Search for a target minimum direct gap among crystals that contain oxygen

Which of 9 crystals that contain oxygen has a minimum direct gap of 6.256 eV, within 0.100 eV? To answer this, the minimum direct gap is calculated for one candidate at a time with HSE06@PBE in GPAW 26.7.0. The calculations start from structures previously relaxed with PBEsol.

Known values of the mean atomic mass for all candidates appear in the table below.

| candidate | structure | mean atomic mass (u) |
|---|---|---|
| HfCdO3 | R32 | 67.8 |
| RbYTeO | Pmm2 | 79.5 |
| KZn2BCl2O3 | R32 | 33.3 |
| ZrHfO4 | I4_1/a | 55.6 |
| Li16Ta2As8O | R-3 | 40.3 |
| LuYO3 | I4/mcm | 62.4 |
| AlGaO3 | R3 | 28.9 |
| LuYAl2O6 | P-3m1 | 41.4 |
| TaInO4 | P2/c | 60.0 |

Guided by earlier results for crystals that contain oxygen, in which a higher mean atomic mass mostly came with a smaller minimum direct gap, the search picks its candidates accordingly. For the first candidate, TaInO4, the minimum direct gap comes out as 5.664 eV. A lower mean atomic mass is needed after this low result, and ZrHfO4, at 55.6 u, is calculated next, giving 6.279 eV. Since its value falls within the tolerance, this crystal is the one sought.